**Screening crystals that contain antimony for a specified mean nearest-neighbour distance**

This entry documents a search among 15 crystals that contain antimony for a mean nearest-neighbour distance of 2.51 Å (tolerance 0.03 Å), evaluating candidates individually with PBEsol in VASP.

Listed below is the mean atomic mass of each candidate, which is known beforehand.

| candidate | structure | mean atomic mass (u) |
|---|---|---|
| Pd2BiSb | P-6m2 | 135.90 |
| Zn2SnPbSb2As2 | P1 | 106.25 |
| TaIn2SbO8 | Cm | 55.03 |
| PdPtPbSb | P3m1 | 157.62 |
| Ga3In2Sb5 | Imm2 | 104.76 |
| LiReBiSb | I4/mmm | 130.97 |
| RuSbO3 | P4mm | 54.17 |
| LaFe4Sb12 | Im-3 | 107.26 |
| Cu3SbTe4 | Fmm2 | 102.85 |
| Li4Sb3Br3 | Cm | 63.28 |
| Mg3SbAs | P2/m | 53.92 |
| K3SbO4 | P2/c | 37.88 |
| Al5Sb3P2 | R3m | 56.21 |
| In4Sb2AsP | Pmm2 | 101.09 |
| Rb2KAu3Sb2 | R-3m | 130.56 |

Among crystals that contain antimony, a higher mean atomic mass has mostly gone with a larger mean nearest-neighbour distance in earlier results, and the search uses this as a guide. For K3SbO4, the first crystal calculated, the mean nearest-neighbour distance is 2.23 Å. Too low, so the search moves to a higher mean atomic mass. Li4Sb3Br3, with 63.28 u, gives 2.61 Å. A linear estimate from the last two results places the target near a mean atomic mass of 56.60 u. The closest remaining candidate is Al5Sb3P2, at 56.21 u, which yields 2.49 Å. As the result falls within the tolerance, this crystal is the one the search was for.